## Setting the entropy at 298 K of CaMg2Sb2 (P-3m1) by varying the share of Mg replaced by Cd

The task is to find the share of Mg replaced by Cd at which CaMg2Sb2 (P-3m1) has an entropy at 298 K of 41.3 J/(K·mol of atoms), to within 0.5 J/(K·mol of atoms). Each run uses PET-OMAD-S in UPET 0.3.1. Runs can only be done at 0, 25, 50, 75 and 100 %. Nothing in between is available.

We start at 75 % and obtain 43.4 J/(K·mol of atoms).
This is too high, and a single run does not show which way to go. A second run at 100 % gives 45.9 J/(K·mol of atoms).
A straight line through the two latest runs crosses the target at about 54 %. The run at 50 %, nearest to this, gives 41.1 J/(K·mol of atoms).
This lies within the tolerance, and the search ends.

Each run described in this section is given in the table, ordered by when it was made.

```
share replaced (%),entropy at 298 K (J/(K·mol of atoms))
75,43.4
100,45.9
50,41.1
```